At which pressure does the band gap of SiGeO4 (P6_3mc) reach 6.79 eV, within 0.07 eV? We answer this with a series of HSE06@PBE calculations in GPAW. The crystal structures used here had been relaxed beforehand with a different method, PBEsol. Because the runs could be performed only at 0, 5, 10 and 20 GPa, the search for the wanted value is restricted to these settings.

A first calculation at 0 GPa gives 5.95 eV. With the first run at a limit of the range and its value too low, the search could move in one direction only. It turned next to 10 GPa, and the result was 6.61 eV. The last step went the right way but not far enough, so the next run is at 20 GPa, further on. It gives 6.94 eV. The search ended without a match. The target of 6.79 eV lies between the results for 10 GPa and 20 GPa, which are adjacent among the available settings, yet both miss it by more than the tolerance. The nearest result is 6.94 eV, for 20 GPa, and linear interpolation places the target at about 15.5 GPa.